The aim here is to find, among 8 crystals of space group P3m1, one with a lattice parameter a of 4.467 Å to within 0.020 Å. Each candidate gets its own BLYP+D3 calculation in SIESTA, one after the other.

Here is the mean atomic mass of each candidate, which we already know:

| candidate | mean atomic mass (u) |
|---|---|
| Al3Sb2As | 66.6 |
| MgZn5S6 | 45.3 |
| Ca2I3Br | 90.1 |
| MgHg5S6 | 101.6 |
| Sr2I3Br | 106.0 |
| MgCd5S6 | 64.9 |
| GaInP2 | 61.6 |
| GaInN2 | 53.1 |

For crystals of space group P3m1, past results suggest that a larger lattice parameter a usually comes with a higher mean atomic mass. We pick candidates with that in mind.

Our first calculation, for MgZn5S6, gives 3.864 Å. That is too low, so we moved to a crystal with a higher mean atomic mass: Ca2I3Br, at 90.1 u. It gives 4.468 Å. With that, we have found the crystal we wanted, and no further candidates need checking.